Among 9 crystals of space group Pm, one is wanted with an effective hole mass of 2.265 mₑ, give or take 0.090 mₑ. The effective hole mass comes from GLLB-SC calculations in GPAW 26.7.0, run for one candidate at a time. Before these calculations, all structures had been relaxed with LDA. Here are the candidates together with their band gap, as found in earlier calculations.

| candidate | band gap (eV) |
|---|---|
| Mg3Cd4HgTe8 | 1.8 |
| Zn5CdHg2S8 | 2.2 |
| Zn5CdHg2Te8 | 1.2 |
| TaSbO5 | 3.6 |
| MgCd2HgTe4 | 1.3 |
| SnH5CI2BrN2 | 0.9 |
| Mg3Cd4HgS8 | 2.8 |
| Ta3VO10 | 2.9 |
| Ga2AsP | 2.0 |

Among crystals of space group Pm, a larger band gap has mostly gone with a larger effective hole mass in earlier results. That is a useful guide for picking the next candidate.

The first crystal calculated is Zn5CdHg2Te8. Its effective hole mass is 0.194 mₑ.

The value falls short, so the search turns to Mg3Cd4HgS8, whose band gap is larger at 2.8 eV. Its result is 0.565 mₑ.

That is too low, so the next candidate has a larger band gap: TaSbO5, with 3.6 eV. It gives 2.328 mₑ.

This crystal is within the tolerance, and the search is complete.